Here, r2SCAN+rVV10 calculations in the unnamed plane-wave code locate the share of Si replaced by Al that gives CuSiO3 (Pmma) a lattice parameter b of 2.837 Å to within 0.001 Å. Runs are possible at 0, 8.33, 12.5 and 25 % only.

At 25 %, the first calculation gives 2.846 Å. The first result, from a setting at the end of the range, lies above the target. The remaining settings all lie on one side, and the search picks 8.33 % from them. This run returns 2.835 Å. A straight line through the last two runs reaches the target at about 11.4 %. The nearest available setting is 12.5 %, and it gives 2.838 Å. The value falls within the tolerance of the target, which ends the search.